Which of the crystals of space group P2/m has the wanted formation energy?

Using PBE+D3(BJ) in GPAW, I calculate the formation energy of one candidate at a time until one of 9 crystals of space group P2/m reaches -0.36 eV/atom, within 0.04 eV/atom.

For every candidate I already know the mean atomic mass, as the following table shows.

| candidate | mean atomic mass (u) |
|---|---|
| ZrTiSe4 | 75.8 |
| Hf3TiS8 | 70.0 |
| GeSn3Se8 | 88.4 |
| TaPtTe2Se2 | 131.5 |
| NbAlBi2Cl2 | 101.5 |
| TaBiSe4 | 117.6 |
| Zr3TaSe8 | 90.5 |
| VBiS4 | 64.7 |
| Pt2TeSe3 | 125.8 |

Among crystals of space group P2/m, a higher mean atomic mass mostly goes with a higher formation energy, as earlier results show. This tells me which candidate to try.

The first candidate is Hf3TiS8. Its formation energy comes out as -1.62 eV/atom. To bring the value up, I go to a crystal with a higher mean atomic mass: TaPtTe2Se2 (131.5 u). It gives -0.31 eV/atom. If I draw a straight line through the last two results, the target falls at a mean atomic mass of about 129.2 u. The closest remaining candidate is Pt2TeSe3, at 125.8 u, and it yields -0.37 eV/atom. With this crystal I have found the one with -0.36 eV/atom, after three runs in all.